# Search over biaxial strain in the (100) plane for a target density of Fe4Co3Ni (I4/mmm)

At which biaxial strain in the (100) plane does Fe4Co3Ni (I4/mmm) reach a density of 8.21 g/cm³, within 0.03 g/cm³? This is determined by calculations with EAM in LAMMPS 22 Jul 2025. The permitted settings are -2.4, -1.2, 0, +1.2 and +2.4 %. No other values can be requested.

At 0 %, the first calculation yields 8.35 g/cm³. The current value is too high. Since stretching a crystal usually lowers its density, the next setting is +2.4 %, which gives 8.10 g/cm³.

From the last two points, a straight line predicts the target at about +1.3 %. Running at +1.2 %, the nearest available value, gives 8.22 g/cm³. That lies within the tolerance, so no further runs are made.